This section reports on a search among 11 crystals that contain sulfur for one with a band gap of 2.0 eV, with a tolerance of 0.1 eV. Each candidate is calculated in turn with GLLB-SC in GPAW. All calculations start from structures that had previously been relaxed with PBEsol. The search can draw on the mean atomic mass, which is known for each candidate and listed below.

```
candidate,structure,mean atomic mass (u)
Zn2CdS3,I-4m2,56.6
ZnSO4,F-43m,26.9
MgZn2S3,P3m1,41.9
Zn4Te2SeS,Cm,78.5
Ge3Sn2Te3S2,Cm,90.2
RbBiS2,R-3m,89.6
Pb3Se2S,P-3m1,135.3
LiAgP2S6,C2,36.9
AlCuS2,I-42d,38.7
Zn3As2S2Cl8,C2/m,46.2
MgHgS2,R3m,72.3
```

Earlier results for crystals that contain sulfur show that those with a higher mean atomic mass mostly have a smaller band gap, and this guides the choice of candidates.

The first candidate is MgHgS2, whose band gap comes out as 1.8 eV. The result lies below the target. Accordingly, Zn3As2S2Cl8 was selected, whose mean atomic mass of 46.2 u is lower. Its calculation yielded 4.1 eV. The last result is too high, so a crystal with a higher mean atomic mass was taken next: Zn2CdS3, with a mean atomic mass of 56.6 u. It gave 3.1 eV. The search is complete, and it has not produced a match. Taking the results to date and the guiding rule into account, the mean atomic mass of the wanted crystal should be between 56.6 u and 72.3 u. The untried candidates do not include any with a value in that interval. The closest result obtained was 1.8 eV, for MgHgS2.